**On the biaxial strain in the (001) plane required for a given volume per atom of NiSi2 (fluorite)**

The aim is to find the biaxial strain in the (001) plane at which the volume per atom of NiSi2 (fluorite) equals 13.38 Å³, within a tolerance of 0.01 Å³. The calculations use SevenNet-l3i5 in SevenNet 0.13.0. The set of settings at which calculations were possible is limited to -1.5, -0.75, 0, +0.75 and +1.5 %.

At -1.5 %, the initial run yields 13.34 Å³. The search has so far produced a value that is too low. As stretching a crystal usually gives it more volume, the next run is made at 0 %, which returns 13.38 Å³. The target is thus reached within the tolerance, and the search ends here.